**The biaxial strain in the (001) plane needed for a target minimum direct gap in Sn2P2O7 (P2_1/c)**

This search looks for the biaxial strain in the (001) plane at which the minimum direct gap of Sn2P2O7 (P2_1/c) hits 3.180 eV to within 0.010 eV, using PBEsol as implemented in VASP. Runs are possible only at -1.5, 0, +1.5 and +3 %.

We start at +1.5 % and get 3.347 eV.

We are above the target and do not yet know which way to move. So the next run is at 0 %, which gives 3.254 eV.

Drawing a straight line through the last two points puts the target near -1.2 %. So we go to -1.5 %, which gives 3.174 eV.

The result lies within the tolerance, and we stop the search at this point.